# The share of I replaced by Cl at which Zn2PI (single layer) has the wanted mean nearest-neighbour distance

Goal: find the share of I replaced by Cl at which Zn2PI (single layer) has a mean nearest-neighbour distance of 2.3947 Å (±0.0040 Å). All runs used PBEsol in VASP. Runs are only available at 0, 33.3, 66.7 and 100 %.

I started at 100 % and got 2.3218 Å. 66.7 % comes next, because the first run sat at the limit of the settings and fell short, leaving only one side. It gives 2.3440 Å.

Right direction, but not far enough, so next is 0 %: 2.3927 Å. Close enough to 2.3947 Å, so that ends the search after three runs.